# Search among crystals of three elements for a given minimum direct gap

The question is which of 13 crystals of three elements reaches a minimum direct gap of 4.71 eV, within 0.20 eV. Each candidate is calculated in turn, with TPSS in VASP 6.6.1. These calculations start from structures relaxed with another method, PBEsol. For every candidate, the mean atomic mass is known in advance. It is listed below.

\begin{tabular}{lrr}
\hline
candidate & structure & mean atomic mass (u) \\
\hline
CaPbTe2 & R-3m & 125.62 \\
GeSnTe2 & Cm & 111.63 \\
ScAlO3 & R32 & 23.99 \\
Zr3SnO8 & R-3 & 43.36 \\
ScNbO4 & P-4m2 & 33.64 \\
Zr3Hf2O10 & R-3m & 52.71 \\
SnPbO3 & P4mm & 74.78 \\
LaScO3 & P3m1 & 46.37 \\
Li3PO4 & Pmn2\_1 & 14.47 \\
Al5GaN6 & P3m1 & 24.06 \\
Al4GaSb5 & R3m & 78.65 \\
HfSiC2 & P3m1 & 57.65 \\
Si3Sn2C5 & R3m & 38.17 \\
\hline
\end{tabular}

For crystals of three elements, earlier results link mean atomic mass and minimum direct gap. A higher mean atomic mass mostly comes with a smaller minimum direct gap. The choice below follows this.

The first candidate, GeSnTe2, gives 0.30 eV. Too low. So the next candidate has a lower mean atomic mass. This is Al5GaN6, at 24.06 u. Result: 3.43 eV. Below the target. Next candidate: Li3PO4, with a lower mean atomic mass of 14.47 u. Result: 6.43 eV. A straight line through the last two results puts the target at a mean atomic mass of about 19.97 u. Closest among those left is ScAlO3 (23.99 u), which gives 4.75 eV. This is the crystal we were looking for. No further candidate is needed.